**Band gap across crystals of space group Pm: finding a suitable candidate**

The task is to find which of 12 crystals of space group Pm has a band gap of 4.41 eV, within 0.10 eV. The band gap is computed with PBE0@PBE in GPAW 26.7.0, one candidate at a time. Keep in mind that the geometries come from an earlier relaxation with rev-vdW-DF2. Each candidate's mean atomic mass is known beforehand and appears in the table below.

| candidate | mean atomic mass (u) |
|---|---|
| Ge3SnSe2S2 | 69.83 |
| WSiAs2O8 | 40.81 |
| Sn4TeSeS2 | 93.19 |
| WMoSeS3 | 75.82 |
| Ge8Se7S | 72.87 |
| WSiBi2O8 | 63.16 |
| WSiSb2O8 | 48.62 |
| WTeS | 114.50 |
| GePbSeS | 97.72 |
| WSiP2O8 | 33.49 |
| Ge3PbSe3S | 86.76 |
| GeSnTeSe | 99.48 |

We rely on a trend seen earlier for crystals of space group Pm: where the mean atomic mass is higher, the band gap is mostly smaller. This helps decide which candidate comes next. The calculation for WTeS, our first candidate, returns 1.65 eV. Since the value is too low, the next choice is WSiSb2O8, whose mean atomic mass of 48.62 u is lower. It yields 4.12 eV. The last two results, joined by a straight line, indicate a mean atomic mass of about 40.89 u. The next candidate is therefore WSiAs2O8, whose mean atomic mass of 40.81 u is closest, and the calculation gives 4.37 eV. This is close enough to the target, and the search among the candidates ends here after three runs.